## Tuning the minimum direct gap of RbHO (P2_1/m) by varying the biaxial strain in the (010) plane

Here it is shown how the biaxial strain in the (010) plane can be found at which the minimum direct gap of RbHO (P2_1/m) equals 3.212 eV to within 0.007 eV. Each run is a calculation with PBEsol in Quantum ESPRESSO 7.5. Runs are restricted to a fixed set of settings, namely -0.75, 0, +0.75 and +1.5 %.

To begin with, a calculation is made at +1.5 %. It gives 3.165 eV.

The search was started at an extreme setting, and the result came out too low. Only one direction is left open. With 0 %, the next run yields 3.259 eV.

A linear estimate from the last two runs puts the target at about +0.75 %. Since the nearest setting that can be used is +0.75 %, the next run is made there. It gives 3.212 eV.

The target is therefore met within the tolerance, and the search ends here after three runs.